The task is to find which of 13 crystals that contain scandium has a mean nearest-neighbour distance of 2.751 Å, to within 0.040 Å. The mean nearest-neighbour distance is calculated for one candidate at a time with r2SCAN in VASP. Each candidate's mean atomic mass is known in advance, as shown here.

| candidate | structure | mean atomic mass (u) |
|---|---|---|
| ScSbTe2Se | Imm2 | 100 |
| Sc5GaN6 | Amm2 | 32 |
| ScAuSe2 | R-3m | 100 |
| Y2Sc5InN8 | C222 | 39 |
| ScTaPb2Se6 | Fm-3m | 111 |
| Sc6TaNbO14 | C2 | 35 |
| ScInO3 | R3m | 42 |
| ScCd | CsCl type | 79 |
| Sc2Ga3InN6 | R3 | 41 |
| Lu3ScOs8 | P3m1 | 174 |
| Sc5Al2P7 | C2/m | 35 |
| CsScPBr | R3m | 72 |
| ScNb2VO8 | C222 | 34 |

The selection draws on earlier results for crystals that contain scandium, in which a higher mean atomic mass has mostly been accompanied by a larger mean nearest-neighbour distance. ScNb2VO8 was calculated first and gives 1.989 Å. Next comes ScTaPb2Se6, chosen for its higher mean atomic mass of 111 u because the last result was too low, and it yields 2.746 Å. This is the crystal sought, and the search ends after two runs.